### Exercise: adjusting the biaxial strain in the (001) plane to set the mean nearest-neighbour distance of GaInSe2 (I222)

We look for the biaxial strain in the (001) plane that brings the mean nearest-neighbour distance of GaInSe2 (I222) to 2.679 Å, with a tolerance of 0.001 Å, using r2SCAN calculations in VASP 6.6.1. Calculations can only be run at the following settings: -0.75, 0, +0.75 and +1.5 %.

The first run, at +1.5 %, gives 2.687 Å. At this stage the value is too high. We know that stretching a crystal usually moves its atoms apart, so we move to 0 % and obtain 2.670 Å. A straight line through the last two runs reaches the target at about +0.79 %. The nearest available setting is +0.75 %, which gives 2.679 Å. This is within the tolerance, so the search stops here.